Target: a minimum direct gap of 0.766 eV, within 0.100 eV, among 11 crystals that contain silicon. Each candidate is calculated in turn with SCAN in VASP. Before the calculations, each structure was relaxed with r2SCAN. The candidates, with their known mean atomic mass:

| candidate | mean atomic mass (u) |
|---|---|
| HfSi2C3 (I-4m2) | 45.1 |
| Si3SnO8 (P2/m) | 27.6 |
| HfSi5N8 (Pm) | 30.8 |
| HfSiO4 (Ima2) | 45.1 |
| SiGe3Sn2N8 (Pm) | 42.5 |
| Si5Sn3 (P-43m) | 62.1 |
| Si3Ge4Sn (Pmm2) | 61.7 |
| HfSiGe2O8 (C2/m) | 40.0 |
| MoSi2 (P6_222) | 50.7 |
| TiSiO4 (C2/m) | 23.3 |
| HfSiGe4N8 (R3m) | 43.5 |

In crystals that contain silicon, earlier results link a higher mean atomic mass mostly to a smaller minimum direct gap. This trend guides which candidate comes next.

The search begins with HfSiGe4N8, at 2.274 eV. To lower the result, MoSi2 is chosen for its higher mean atomic mass of 50.7 u. It gives 0.737 eV. This is within tolerance of the target, 0.766 eV, so this crystal is the one sought. The search took two runs.